Locating a target formation energy among crystals of four elements

The aim was to find which of 10 crystals of four elements has a formation energy of -1.914 eV/atom to within 0.100 eV/atom. Candidates were calculated one after another with CP2K 2026.2 at the PBE level. Values of the volume per atom are available from earlier calculations for all candidates and are collected in the following table.

| candidate | volume per atom (Å³) |
|---|---|
| Cd6Te4SeS (P3) | 33.8 |
| VInAsN (P3m1) | 18.7 |
| BaHf2PbO6 (I-42m) | 14.5 |
| SrSn2PbO6 (Amm2) | 14.3 |
| CoPdPt2Si8 (R-3m) | 15.4 |
| MgSn2Se2S (P-3m1) | 25.2 |
| Sr2HfSnO6 (I4/m) | 13.9 |
| ReWMoO9 (P3m1) | 13.7 |
| Al5Sb2As2P (Imm2) | 25.4 |
| CoPtRuSi6 (Cmcm) | 14.8 |

The choice of the next candidate was based on earlier results for crystals of four elements, according to which a larger volume per atom is mostly accompanied by a higher formation energy.

The calculation for SrSn2PbO6, chosen as the first candidate, yielded -1.660 eV/atom.

This result is too high, so a crystal with a smaller volume per atom was chosen next: ReWMoO9, whose volume per atom is 13.7 Å³. It gave -1.941 eV/atom.

This crystal is therefore the one that was sought, and the search was ended.